Here it is shown how the pressure can be found at which the mean nearest-neighbour distance of Ir (fcc) equals 2.6726 Å to within 0.0020 Å. Each run is a calculation with MEAM in LAMMPS 22 Jul 2025. It should be kept in mind that runs are possible at 0, 5, 10 and 20 GPa and at no other settings.

To begin with, a calculation is made at 0 GPa. It gives 2.7153 Å. So far the result is too high. It is known that pressure usually brings the atoms closer together. Accordingly, 5 GPa is tried next, and 2.7035 Å is obtained. A linear estimate from the last two runs puts the target at about 18.1 GPa. Since the nearest setting that can be used is 20 GPa, the next run is made there. It gives 2.6726 Å. The target is therefore met within the tolerance, and the search ends here after three runs.